We sought which of 17 crystals that contain yttrium has a bulk modulus of 65.3 GPa, within 6.0 GPa, calculating the bulk modulus one candidate at a time with PET-MAD-S 1.6 in UPET. The mean nearest-neighbour distance of each candidate is known from earlier calculations and is listed in the following table.

```
candidate     structure  mean nearest-neighbour distance (Å)
YB2C2            P4/mbm                                1.756
Y4PSe3            Pm-3m                                2.869
YCd2Ge2           P-3m1                                2.755
YInN2              R-3m                                2.374
Y5Si3Ge        P6_3/mcm                                2.937
Y2Zn8InAg          Pmmm                                2.649
YAl2InN4           P3m1                                1.965
LuY3N4            Pm-3m                                2.433
YSc4Al2InN8          Cm                                2.011
ThY3         Cu3Au type                                3.581
YSc2In2N5          Imm2                                2.288
LaYPt4Si4          P4mm                                2.590
LiYS2              R-3m                                2.733
Y4Al4SiGe3         Amm2                                2.766
YAl4GaN6             Cm                                1.914
YSc3AlN5            R3m                                2.224
YAl3In2N6          P3m1                                2.170
```

In earlier results for crystals that contain yttrium, crystals with a larger mean nearest-neighbour distance mostly had a lower bulk modulus, which guides the selection here. The search starts with YSc2In2N5, which yields a bulk modulus of 184.6 GPa. As the result is too high, Y5Si3Ge was taken next because of its larger mean nearest-neighbour distance, 2.937 Å, and it gives 63.0 GPa. With this result, the search has found the crystal it was looking for, after two runs.